The density of crystals that contain antimony: selection of a crystal with the wanted value

Sought is the crystal among 13 crystals that contain antimony with a density of 4.39 g/cm³, within 0.10 g/cm³. The density is calculated one candidate at a time with PBE+D4 in CP2K.

The following table gives the mean atomic mass of each candidate, known in advance.

```
candidate           mean atomic mass (u)
AlGa2In3Sb6 (P31m)                103.45
Ga3SbAs2 (P3m1)                    80.13
SbPO4 (P2_1/m)                     36.12
SrZnSbF (P4/nmm)                   73.44
Al5In2Sb5P2 (Cm)                   73.95
InBSbN (P3m1)                      65.35
BiSbTe3 (P2/m)                    142.71
Bi2Sb2Te3Se3 (R3m)                128.12
Al3SbAsP (Cm)                      51.43
Ga5In2Sb5P2 (Cm)                   89.21
GaBSbN (P3m1)                      54.08
In4SbAsP2 (Pmm2)                   89.74
Bi2Sb2Te3Se3 (Cm)                 128.12
```

Among crystals that contain antimony, a higher mean atomic mass has mostly been found together with a higher density in earlier calculations, and the search is guided accordingly.

1. The search starts with SrZnSbF, for which 5.58 g/cm³ is obtained.
2. Since the value is too high, SbPO4 is calculated next for its lower mean atomic mass of 36.12 u. The result is 4.42 g/cm³.

The crystal sought is thus identified after two runs.